For GaIn2SeS3 (P3m1), the pressure is changed until the change in volume per atom comes to -6.222 %, within 0.300 %. Method: PBE+D3(BJ). Program: GPAW. Runs are available only at 1.5, 3, 4.5 and 6 GPa.

At 4.5 GPa, the first run gives -8.695 %. The result is too low. One point does not give a direction. So the next run is at 1.5 GPa, giving -3.692 %. A straight line through the last two runs reaches the target at about 3.0 GPa. The nearest setting available is 3 GPa. It gives -6.418 %. That is close enough to -6.222 %. Search done after three runs.